### Finding the biaxial strain in the (010) plane that gives Mg3Te2Se (Imm2) a chosen mean nearest-neighbour distance

The aim is to find the biaxial strain in the (010) plane at which Mg3Te2Se (Imm2) has a mean nearest-neighbour distance of 2.6314 Å, within 0.0010 Å. The runs were made with LDA in GPAW 26.7.0. The choice is limited to 0, +0.75, +1.5 and +2.25 %, since these are the only settings at which runs can be made.

A first run is made at +2.25 %. It gives 2.6379 Å.

It is known that stretching a crystal usually moves its atoms apart. As the value obtained so far is too high, the search moves to +0.75 %, and the result there is 2.6242 Å.

A linear estimate from the last two results places the target near +1.54 %, so the next run is at +1.5 %, the closest setting. It gives 2.6316 Å.

This is within the tolerance of the target, so the search ends after three runs.

All runs from the preceding steps appear in the table below, kept in the order in which they were made.

\begin{tabular}{lr}
\hline
strain (\%) & mean nearest-neighbour distance (Å) \\
\hline
2.25 & 2.6379 \\
0.75 & 2.6242 \\
1.5 & 2.6316 \\
\hline
\end{tabular}